Selection among crystals of space group Pmn2_1 that contain arsenic by minimum optical phonon frequency

This section describes a search among 12 crystals of space group Pmn2_1 that contain arsenic for one whose minimum optical phonon frequency equals 61.06 cm⁻¹, within 5.00 cm⁻¹. Each candidate is calculated individually with PET-OMat-S in UPET 0.3.1. Earlier calculations provide the bulk modulus for every candidate, as summarised in the following table.

```
candidate   bulk modulus (GPa)
AlNiPtAs                131.15
CrFeBAs                 154.53
CuAgAs2Se2               51.33
GaCoCuAs                113.96
GaIn2Sb2As               42.61
FeMoAs2                 135.01
RuSbAs                  127.06
YVAs4                    88.30
Ag2As2PBr                36.42
Cr2AsP                  106.15
RuAsN                   207.02
AlNi2As                 129.42
```

Among crystals of space group Pmn2_1 that contain arsenic, a higher bulk modulus has mostly been found together with a higher minimum optical phonon frequency in earlier results, and the search is directed accordingly.

CuAgAs2Se2 is taken as the first candidate. The calculated minimum optical phonon frequency is 15.93 cm⁻¹.

Since the result falls short of the target, the next candidate should have a higher bulk modulus. Cr2AsP, at 106.15 GPa, is selected and yields 146.72 cm⁻¹.

The straight line through the two latest results reaches the target at a bulk modulus near 70.25 GPa. YVAs4, whose bulk modulus of 88.30 GPa is the closest among those left, gives 64.23 cm⁻¹.

This is the crystal that was sought, and the search concludes here.